We searched for the biaxial strain in the (110) plane that brought the volume per atom of Ga2Pt (antifluorite) to 17.48 Å³, within 0.02 Å³, using PET-OMAD-S calculations in UPET. The available settings were -2, -1, 0, +1 and +2 %, and no runs were made at other values.

A first run was made at 0 %. It gave 17.28 Å³.

So far the value had been too low. It is established that stretching a crystal usually gives it more volume, so +1 % was chosen for the next run, and it gave 17.41 Å³.

Drawing a straight line through the last two results gave about +1.5 % for the target. The run at +2 %, the nearest possible setting, gave 17.49 Å³.

The value fell within the tolerance around the target of 17.48 Å³, which ended the search.